Task: among 13 crystals of four elements, find one with an effective hole mass of 1.713 mₑ, within 0.050 mₑ. The effective hole mass is calculated one candidate at a time with HSE06 in VASP 6.6.1. The band gap of every candidate is known from earlier calculations and listed below.

```
candidate           band gap (eV)
InCdAsTe (R3m)               0.38
SiSnPb2P4 (I-4)              0.42
La2MgTiO6 (R-3)              5.02
Ga4Te2Se3S (Cm)              2.62
Cu2HgSiSe4 (I-42m)           1.03
LiAlCd2Te4 (I-42m)           2.39
Al6SbAs4P (P3m1)             1.21
Zn2GaAgSe4 (I-42m)           1.80
LiMg2GaS4 (I-42m)            4.40
LaBiTeO2 (I4mm)              1.42
La2MgSiO6 (R-3)              5.60
Mg2ScCuS4 (I-42m)            3.23
ScTaPb2O6 (Fm-3m)            3.67
```

The choice rests on earlier results for crystals of four elements. There, the effective hole mass is mostly larger where the band gap is larger.

The first candidate is La2MgTiO6. Its effective hole mass comes out as 1.046 mₑ.

The last result is below the target, so the search moves to a larger band gap. La2MgSiO6, with 5.60 eV, gives 1.720 mₑ.

This is the crystal that was looked for.